Calculations with BLYP in VASP 6.6.1 were used to find, among 10 crystals that contain oxygen, one whose effective electron mass is 0.69 mₑ, within 0.02 mₑ. One candidate was calculated at a time. Before these calculations, the structures were relaxed with PBE.

Listed below is the minimum direct gap of each candidate, taken from earlier calculations.

```
candidate	structure	minimum direct gap (eV)
Sr2ZrHfO6	I4/m	3.958
Y2BiSbO7	Imma	2.848
Y2NbBiO7	Imma	2.223
LiBiO3	R-3c	0.649
SiSn3O8	Cmmm	1.152
Ba2HgB2O6	R-3m	1.544
LaScO3	I4/mcm	3.459
Al3Ga2CuO8	P1	0.673
Y2TaBiO7	Imma	2.274
Hf4SiGeSn2O16	Pmmm	1.953
```

For crystals that contain oxygen, a larger minimum direct gap has been found in earlier results to go mostly with a larger effective electron mass. The choice was guided by this.

The first candidate taken was Hf4SiGeSn2O16, and its effective electron mass came out as 0.36 mₑ. Too low a result was obtained, and the next candidate, LaScO3, was picked for its larger minimum direct gap of 3.459 eV. Its result is 1.03 mₑ. The last two results, joined by a straight line, reach the target at a minimum direct gap of about 2.695 eV. The candidate nearest to this, Y2BiSbO7 (2.848 eV), gave 0.71 mₑ. A value of 0.71 mₑ was obtained for Y2BiSbO7, which meets the target of 0.69 mₑ. Three runs were needed in all.